The aim here is a volume per atom of 27.6 Å³ for PbSe (rock salt), accurate to 0.6 Å³, and the setting to vary is the share of Pb replaced by Zn. All runs use MACE-MPA-0 in MACE 0.3.16. We should keep in mind that runs can only be made at the following settings: 0, 25, 50, 75 and 100 %.

At 100 %, the starting point, the result is 19.2 Å³.

The first run used a setting at one end of the available range, and its value came out too low. Only settings on one side remain, so the next run uses 75 %. It gives 22.2 Å³.

From a linear estimate based on the last two runs, the target should lie near 30 %. The run at 25 %, as close as the settings allow, gives 27.7 Å³.

With this the target of 27.6 Å³ is reached within the tolerance, and the search ends after three runs.